## Selection by band gap among crystals of space group R32

This entry records a search among 12 crystals of space group R32 for one with a band gap of 4.5 eV, to within 0.2 eV. Candidates are calculated one after another using PBE in CP2K. Prior to these calculations, all structures had been relaxed using PBEsol. The following table gives the known mean atomic mass of each candidate.

```
candidate  mean atomic mass (u)
Na2Nb3S6                     47
SrZrGa2O6                    41
SrTiAl2O6                    29
SrHfAl2O6                    42
BaHfAl2O6                    47
LiTa2AgO6                    57
ScAlO3                       24
Ni3Se2                       67
Zr3CN                        60
SrZrAl2O6                    33
CdSnO3                       56
BaZrGa2O6                    46
```

For crystals of space group R32, previous results indicate that the band gap is mostly smaller when the mean atomic mass is higher. This is used to order the candidates. Starting with Zr3CN, the result was 0.0 eV. The result falls short of the target. The next candidate is therefore ScAlO3, whose mean atomic mass is lower at 24 u. Its result was 4.4 eV. The result matches the target of 4.5 eV, so this is the crystal that was looked for. The search took two runs.